The task is to find, among 11 crystals of three elements, a crystal whose effective hole mass is 2.723 mₑ within 0.090 mₑ. Each candidate is calculated in turn with RPBE, using GPAW. All calculations start from structures that had been relaxed with PBEsol. Earlier calculations give the band gap of each candidate:

| candidate | structure | band gap (eV) |
|---|---|---|
| AlInO3 | R3c | 2.6 |
| SiGeO4 | P-42_1m | 3.1 |
| Rb4HCl3 | Imma | 3.8 |
| YAlN2 | C2 | 2.0 |
| Li6AsN | P-6m2 | 0.5 |
| In2SeS | Pmn2_1 | 0.6 |
| AlGa2N3 | P6_3mc | 2.7 |
| MgZnSe2 | R3m | 1.8 |
| Au3SbS3 | R3c | 1.0 |
| LaPS4 | I-4 | 1.6 |
| B2PN | P3m1 | 0.3 |

Guide for the search: in earlier results for crystals of three elements, a larger band gap mostly came with a larger effective hole mass.

First comes Li6AsN, whose effective hole mass is 0.433 mₑ.

Below the target: the next choice is Rb4HCl3, with a larger band gap of 3.8 eV, giving 2.794 mₑ.

The match is within the tolerance, so the search over crystals is complete.